Which of 15 crystals of space group P3m1 has a mean nearest-neighbour distance of 2.044 Å, within 0.040 Å? To find out, the mean nearest-neighbour distance is calculated with MACE-MPA-0 in MACE for one candidate at a time. The table below gives the mean atomic mass of each candidate, which is known beforehand.

```
candidate       mean atomic mass (u)
Si3CO8                          18.7
In4SbAsN2                       85.5
AlGa5P6                         46.8
Ta2NbVC2                        88.3
TaWMoC3                         82.8
CoNi2Pt2Si4                     75.4
CoCuMo2                         78.6
BaZrS3                          64.9
Zn3GeO4                         41.6
SrGaGeH                         57.7
Co4PtRu2Si2Ge2                  75.9
KYMgH6                          17.6
MgCd2Te2Se                      97.2
HfTa3As2C2                     111.9
Si3C13                          15.0
```

We know from earlier results that, within crystals of space group P3m1, a higher mean atomic mass usually comes with a larger mean nearest-neighbour distance, and we let this guide the choice.

For SrGaGeH, the first candidate, the calculation yields 2.137 Å. We are above the target, so a crystal with a lower mean atomic mass comes next. For AlGa5P6, with 46.8 u, the value is 2.386 Å. Here the rule of thumb fails, since AlGa5P6 lies further from the target than before. Other factors besides the mean atomic mass play a part, and the search continues. To bring the value down, the next candidate is KYMgH6, with a lower mean atomic mass, namely 17.6 u. Its result is 2.033 Å. This is close enough to the target of 2.044 Å, so this is the crystal we set out to find.